# Finding the share of In replaced by Ga that gives AlIn2Sb2As (F222) a chosen lattice parameter c

Which share of In replaced by Ga gives AlIn2Sb2As (F222) a lattice parameter c of 22.599 Å within 0.060 Å? Runs with r2SCAN in VASP 6.6.1 answer this. The available settings are limited to 0, 25, 50, 75 and 100 %.

Run 1 at 25 %: 23.579 Å. The value is too high, and the direction is not yet known. A second run at 0 % gives 23.891 Å. That step moved away from the target. At 50 %, on the other side, the result is 23.226 Å. A straight line through the last two runs reaches the target at about 97 %. The nearest available setting, 100 %, gives 22.604 Å. The search is complete after four runs, as this result lies within tolerance.